## Identifying crystals of space group P-62m with a target maximum atomic spin moment

Using GPAW at the LDA level, we calculate the maximum atomic spin moment of 15 crystals of space group P-62m one at a time until a value of 3.35 μB, within 0.10 μB, is found. The crystal structures had previously been relaxed with PBEsol.

For each candidate, the density of states near the Fermi level is already available from earlier calculations and is reported below.

```json
[
  {"candidate": "MnRuAs", "DOS within 0.2 eV of the Fermi level (states/eV per atom)": 0.68},
  {"candidate": "TiCoGe", "DOS within 0.2 eV of the Fermi level (states/eV per atom)": 0.83},
  {"candidate": "Nb3Co3SiGe2", "DOS within 0.2 eV of the Fermi level (states/eV per atom)": 0.94},
  {"candidate": "MnCoP", "DOS within 0.2 eV of the Fermi level (states/eV per atom)": 0.80},
  {"candidate": "CoRhAs", "DOS within 0.2 eV of the Fermi level (states/eV per atom)": 1.26},
  {"candidate": "CoMoGe", "DOS within 0.2 eV of the Fermi level (states/eV per atom)": 1.38},
  {"candidate": "CoWGe", "DOS within 0.2 eV of the Fermi level (states/eV per atom)": 1.32},
  {"candidate": "CeCdPd", "DOS within 0.2 eV of the Fermi level (states/eV per atom)": 2.62},
  {"candidate": "MnAuP", "DOS within 0.2 eV of the Fermi level (states/eV per atom)": 0.76},
  {"candidate": "Ti3Co3SiGe2", "DOS within 0.2 eV of the Fermi level (states/eV per atom)": 0.85},
  {"candidate": "MnRhGe", "DOS within 0.2 eV of the Fermi level (states/eV per atom)": 0.66},
  {"candidate": "NbMnSi", "DOS within 0.2 eV of the Fermi level (states/eV per atom)": 0.77},
  {"candidate": "Co3W3SiGe2", "DOS within 0.2 eV of the Fermi level (states/eV per atom)": 1.35},
  {"candidate": "CeHgPd", "DOS within 0.2 eV of the Fermi level (states/eV per atom)": 2.64},
  {"candidate": "Li6CoPb2", "DOS within 0.2 eV of the Fermi level (states/eV per atom)": 0.67}
]
```

In the case of crystals of space group P-62m, earlier work shows that a higher density of states near the Fermi level is largely associated with a smaller maximum atomic spin moment, and the search is steered accordingly.

1. The initial calculation, for CoWGe, returns a maximum atomic spin moment of 0.00 μB.
2. Since the result lies below the target, the next candidate should have a lower density of states near the Fermi level. The choice is MnRhGe (0.66 states/eV per atom), giving 3.34 μB.

As this matches the target within the tolerance, the crystal sought has been found and the search terminates.